# Searching crystals that contain magnesium for a target volume per atom

The search covers 10 crystals that contain magnesium. The goal is a volume per atom of 13.87 Å³ within 0.80 Å³, calculated for each candidate in turn with PBEsol in VASP.

You start from the known mean atomic masses of the candidates, listed below.

| candidate | structure | mean atomic mass (u) |
|---|---|---|
| MgSb2 | P2_1/m | 89.27 |
| CsNaMgSe2 | P-4m2 | 67.63 |
| MgZnCdO3 | Cm | 41.68 |
| LiMg2 | P-62m | 18.52 |
| MgHgAsBr | R3m | 94.93 |
| MgPdO2 | R-3m | 40.68 |
| MgSb2O5 | Cmcm | 43.48 |
| MgGaSe2I | P2/m | 75.77 |
| CsMgI3 | P6_3/mmc | 107.58 |
| Mg4Si3GeN8 | P1 | 22.89 |

Past results for crystals that contain magnesium guide the search. In these crystals a higher mean atomic mass mostly means a larger volume per atom.

1. The first candidate is CsNaMgSe2, and its volume per atom comes out as 31.83 Å³.
2. The result lies above the target. You move to a lower mean atomic mass and pick Mg4Si3GeN8 (22.89 u), which yields 10.92 Å³.
3. Too low, so you choose MgPdO2, whose mean atomic mass is higher at 40.68 u. The calculation gives 10.33 Å³.
4. The rule of thumb fails for MgPdO2, whose result lies further from the target. Other factors besides the mean atomic mass matter, and the search continues. To raise the value, you take MgSb2O5, with a higher mean atomic mass (43.48 u), and obtain 14.02 Å³.

MgSb2O5 meets the target with 14.02 Å³, after four runs.